This section determines the biaxial strain in the (001) plane required for TiWO5 (Pmn2_1) to reach a strain normal to the plane of 1.6 % within 0.2 %. All runs were performed in VASP at the r2SCAN level. Only the settings -2.4, -1.2, +1.2 and +2.4 % can be used for the runs.

At +2.4 %, the first calculation yielded -1.8 %. It is known that a crystal that is stretched in a plane usually gets thinner across it. Because the current value is too low, -1.2 % was chosen next, and it yielded 1.0 %. From a straight line through the last two points, the target is expected at approximately -2.0 %, so the nearest available setting, -2.4 %, was used next, giving 2.1 %. Neither -2.4 % nor -1.2 % gives a result within the tolerance of the target, although 1.6 % lies between the two. No further settings are available between them. The best result is 2.1 %, obtained with -2.4 %, and the target corresponds to about -1.9 % on a straight line between the two results.

All runs described above are listed in the following table in the order in which they were carried out.

| strain (%) | normal strain (%) |
|---|---|
| 2.4 | -1.8 |
| -1.2 | 1.0 |
| -2.4 | 2.1 |